Our goal was a strain normal to the plane of 2.1 %, within 0.2 %, for SiGe3 (P-4m2). The question was which biaxial strain in the (001) plane gave this, and we found out by calculation with r2SCAN in GPAW. We could only run calculations at -3, -1.5, +1.5 and +3 %, so we limited the search to these settings.

The first run, at +3 %, gave −2.2 %. At this point the value was too low. We knew that a crystal that is stretched in a plane usually gets thinner across it, so we chose +1.5 % as the next setting, on the side that this pointed to. It gave −1.1 %. We drew a straight line through the last two results. It crossed the target at about −2.9 %, so we ran the nearest available setting, −3 %, and got 2.1 %. That was close enough, and the search ended here.